The task: find the biaxial strain in the (0001) plane at which ZnNiSe2 (R-3m) has a volume per atom of 16.980 Å³, give or take 0.020 Å³. Calculations with PBE, run in the unnamed code, will answer it. You cannot pick any value you like here. Runs are possible at -2.4, -1.6, -0.8 and 0 %, and at no other settings.

At 0 %, the first run comes out at 17.392 Å³. So far the value is too high. Since stretching a crystal usually gives it more volume, the next setting should lie on the side this points to, so we try -0.8 %. It gives 17.254 Å³. Next, we draw a straight line through the last two points. It meets the target near -2.39 %, so we run at -2.4 %, the closest setting, and get 16.977 Å³. We are now within the tolerance, which ends the search after three runs.